Target: a transverse speed of sound of 2.284 km/s, within 0.050 km/s, among 10 crystals of four elements. Candidates are calculated sequentially with SevenNet-l3i5 in SevenNet. Values of mean nearest-neighbour distance from earlier calculations are available for all candidates:

```
candidate           mean nearest-neighbour distance (Å)
In3WMo2O12 (C2/m)                                2.0128
Mg6Te4SeS (P3)                                   2.6382
VWCN (Pmm2)                                      2.1345
ScIn2Cu3O6 (C2/m)                                1.9287
TaNb2CN2 (I4mm)                                  2.1756
GaCuHg2S4 (Ama2)                                 2.3858
Ba3MgP2O (P4/mmm)                                2.5781
Ga3InCd2O8 (R-3m)                                2.0728
In3AsPN (P3m1)                                   2.4068
Sr6GaBiO2 (P4/mmm)                               2.7995
```

Earlier results for crystals of four elements show that those with a larger mean nearest-neighbour distance mostly have a lower transverse speed of sound, and this guides the choice of the next candidate. The first candidate is GaCuHg2S4, with a calculated transverse speed of sound of 1.809 km/s. Since the value is too low, VWCN is tried next because of its smaller mean nearest-neighbour distance of 2.1345 Å. Its result is 3.983 km/s. As the value exceeds the target, a crystal with a larger mean nearest-neighbour distance is chosen next. This is TaNb2CN2, at 2.1756 Å, and the result is 3.260 km/s. After three runs, the workflow stops without finding a suitable crystal. The rule that guided the search, taken together with the values obtained, places the required mean nearest-neighbour distance between 2.1756 Å and 2.3858 Å. No untried candidate lies within that interval. The nearest value came from GaCuHg2S4, with 1.809 km/s.